Target: a minimum direct gap of 1.387 eV for AlGa5As6 (Cm), within 0.003 eV. Setting: biaxial strain in the (001) plane. Method: HSE06@PBE in GPAW. For the record, r2SCAN was used to relax the crystal structures before these values were calculated. The available settings are limited to -1, -0.5, 0, +0.5 and +1 %.

First up is 0 %, giving 1.328 eV.

Since the result is below the target and one run cannot show the way, the next run is at −1 %. It comes out at 1.397 eV.

The results at −1 % and 0 % bracket the target. A run at −0.5 %, between them, gives 1.381 eV.

Between −1 % and −0.5 %, two adjacent settings, the result passes 1.387 eV, yet neither one lands within tolerance. The nearest is −0.5 %, giving 1.381 eV. A linear estimate places the crossing near −0.69 %.

For reference, the runs described so far are collected below in the order in which they were made.

| strain (%) | minimum direct gap (eV) |
|---|---|
| 0 | 1.328 |
| −1 | 1.397 |
| −0.5 | 1.381 |